**Screening crystals of three elements for a target mean nearest-neighbour distance**

This search covers 16 crystals of three elements. We seek a mean nearest-neighbour distance of 2.392 Å within 0.040 Å. Each candidate is calculated in turn with PBE in VASP. The known mean atomic masses of the candidates are as follows.

```
candidate,mean atomic mass (u)
GaAgO2 (I-42d),52
Hf2CN (Pmmn),96
PtIrSi2 (Pmn2_1),111
LiEuO2 (R-3m),48
In3As2N (P3m1),85
Sc2Ni3S2 (R-3m),47
Mn3Co3N8 (R-3m),32
Ta3NbS10 (Pm),68
Nb2VN3 (P-6m2),46
Li2Au3Sn (C2/m),121
Cr3SnN (Pm-3m),58
Mn2CdTe3 (P-3m1),101
Si4GeC5 (I-4m2),25
Nb3AlN4 (Pm-3m),45
Ti3VO8 (Immm),27
Mg3B5C (Amm2),15
```

For crystals of three elements, mean atomic mass and mean nearest-neighbour distance mostly rise together in earlier results. A higher mean atomic mass therefore suggests a larger mean nearest-neighbour distance.

First, GaAgO2: the mean nearest-neighbour distance is 2.006 Å. Since this is too low, a crystal with a higher mean atomic mass is taken next: Hf2CN, with a mean atomic mass of 96 u, which gives 2.275 Å. A straight line gives about 115 u for the mean atomic mass. Among the remaining crystals, PtIrSi2 (111 u) is nearest. The result is 2.417 Å. This crystal matches the target of 2.392 Å. No further candidates are needed.